# Which biaxial strain in the (11-20) plane gives the wanted density for CoAg (WC type)

For CoAg (WC type), I need the biaxial strain in the (11-20) plane that brings the density to 10.18 g/cm³, within 0.01 g/cm³. The runs use PBEsol in VASP. The available settings are -3, -2, -1 and 0 %, and nothing in between.

The first run, at 0 %, gives 10.07 g/cm³. So far the result is too low. I know that stretching a crystal usually lowers its density. That points to -1 %, and there I got 10.18 g/cm³. This is close enough to 10.18 g/cm³. The search ends after two runs.